### Finding a crystal with a set elastic constant C12 among crystals of space group P4/mmm that contain carbon

Which of 13 crystals of space group P4/mmm that contain carbon has an elastic constant C12 of 170.8 GPa, within 5.0 GPa? To answer this, the elastic constant C12 was calculated one candidate at a time using r2SCAN in the unnamed plane-wave code. The following table summarises the mean nearest-neighbour distance of each candidate as known from earlier calculations.

```
candidate  mean nearest-neighbour distance (Å)
ZrTiC2                                  2.2638
HfTaC2                                  2.2677
Ta3NbC4                                 2.2226
HfTiC2                                  2.2450
ZrHfSiC                                 2.5162
ZrTaC2                                  2.2838
TiTaC2                                  2.1951
TaWC2                                   2.2058
Hf2SiC                                  2.4995
Ti4CN3                                  2.1126
MgTiCo6C2                               2.0066
Ti2TaNbC4                               2.1875
Nb2SiC                                  2.4146
```

Earlier results for crystals of space group P4/mmm that contain carbon show that those with a larger mean nearest-neighbour distance mostly have a lower elastic constant C12, and this trend was used to guide the choice of candidates.

The first calculation was done for ZrHfSiC, and the result is 124.1 GPa. As this is too low, a crystal with a smaller mean nearest-neighbour distance was needed, so Nb2SiC (mean nearest-neighbour distance of 2.4146 Å) came next and gave 173.4 GPa. Since this result lies within the tolerance, this crystal is the one being looked for, and the search was complete after two runs.